## Selecting among crystals of space group P-6m2 by density of states near the Fermi level

We screened 15 crystals of space group P-6m2 for a density of states near the Fermi level of 0.57 states/eV per atom, within 0.02 states/eV per atom, by calculating one candidate at a time with PBEsol in GPAW 26.7.0. All calculations used structures previously relaxed with r2SCAN.

The mean atomic mass, already known for every candidate, is listed in the following table.

| candidate | mean atomic mass (u) |
|---|---|
| Cu7Ir | 79.63 |
| GeSn | 95.67 |
| Cd3BiSbAs2 | 116.83 |
| Ta2Nb2VN5 | 66.87 |
| Be3InAs2P | 46.10 |
| Ta2Nb2CrN5 | 66.97 |
| Ga5Hg | 91.53 |
| Cu7Ag | 69.09 |
| Cd3BiAs2P | 103.86 |
| Be3InBi2P | 84.40 |
| Zr3WN4 | 64.19 |
| Zr3MoN4 | 53.21 |
| TaVC2 | 63.98 |
| SrAlSi | 47.56 |
| ZrTi2 | 62.32 |

For crystals of space group P-6m2, earlier results indicated that the density of states near the Fermi level was mostly lower when the mean atomic mass was higher. The choice of candidates followed this trend.

First, 0.04 states/eV per atom was obtained for GeSn. The value lay below the target, and the search moved to a lower mean atomic mass. The candidate Zr3MoN4, with a mean atomic mass of 53.21 u, gave 0.58 states/eV per atom. This crystal was accordingly the one sought, and no further candidates were examined after two runs.